A wanted maximum atomic spin moment among crystals of two elements

Which of 11 crystals of two elements has a maximum atomic spin moment of 1.09 μB, within 0.09 μB? Candidates are calculated one by one with BLYP in Quantum ESPRESSO. Geometries were taken from PBEsol relaxations done before these calculations.

Candidates and their density of states near the Fermi level, from earlier calculations:

```
candidate	structure	DOS within 0.2 eV of the Fermi level (states/eV per atom)
Ni3Cu	P-6m2	1.5
FePt	P4/mmm	0.6
CrB2	P6/mmm	0.9
FeNi	P4/mmm	0.6
Fe2Pd	I4/mmm	0.8
FeCo	CsCl type	0.7
CoRu	CsCl type	1.8
FePd	P4/mmm	0.6
Fe2Ni	I4/mmm	0.7
ZnCo	P6/mmm	0.7
Ni3Pd	Pmmm	1.6
```

Among crystals of two elements, those with a higher density of states near the Fermi level mostly have a smaller maximum atomic spin moment, according to earlier results. The choice follows that. First up: FePt. Result: 2.89 μB. Above target, so Ni3Cu is chosen for its higher density of states near the Fermi level of 1.5 states/eV per atom. It yields 0.66 μB. Below target, so CrB2 is chosen for its lower density of states near the Fermi level of 0.9 states/eV per atom. It yields 0.87 μB. To bring the value up, the next candidate has a lower density of states near the Fermi level: Fe2Pd (0.8 states/eV per atom). It returns 2.76 μB. The search ends without a match. Judging by the results so far and the rule behind the search, the wanted crystal should have a density of states near the Fermi level between 0.8 states/eV per atom and 0.9 states/eV per atom. None of the untried candidates falls in that range. The closest result was that of CrB2, at 0.87 μB.